### Determination of the strain along [100] under uniaxial stress at which Ge3SnO8 (C2/m) attains a specified uniaxial stress

For Ge3SnO8 (C2/m), runs with r2SCAN in VASP were used to locate the strain along [100] under uniaxial stress that gives a uniaxial stress of 3.8 GPa ± 0.4 GPa. Results exist for the settings -2, -1, +1 and +2 % only. Intermediate settings were not computed.

The run at -2 %, the first of the series, gives -3.8 GPa. As more stretching needs more tensile stress, and the value obtained so far was too low, the search continued with +1 %. The result was 1.8 GPa.

On a straight line through the last two results, the target lies at approximately +2.1 %. At +2 %, the closest available setting, the value is 3.6 GPa. The search therefore ends, having required three runs in total.